r2SCAN calculations in the unnamed code are used to find at which isotropic strain the width of the top valence band of ZrO2 (fluorite) equals 1.68 eV, within 0.01 eV. Calculations can be carried out only at the following settings: -4.29, -2.13, -1.38 and 0 %.

Starting at −1.38 %, the result is 1.71 eV. Since the value is too high and a single run gives no direction, a second run follows at 0 %, giving 1.67 eV. The search is complete, since this value is within the tolerance.